Calculations with PBE in VASP 6.6.1 are used to find the biaxial strain in the (001) plane at which BaAl4PbTe8 (P422) has a strain normal to the plane of 0.948 %, within 0.100 %. No settings other than -3, -1.5, +1.5 and +3 % can be used for runs.

The initial calculation is performed at +1.5 % and yields -0.641 %. Because a crystal that is stretched in a plane usually gets thinner across it, and the value so far is too low, the search was moved to -3 %. A value of 1.350 % was found. By linear estimate, the target should be reached at about -2.1 %. The next run is therefore made at -1.5 %, which gives 0.665 %. No setting gives a result within the tolerance. The target of 0.948 % lies between the results for the neighbouring settings -3 % and -1.5 %, but neither is close enough. The closest is -1.5 %, with 0.665 %. A straight line between the two results reaches 0.948 % at about -2.1 %.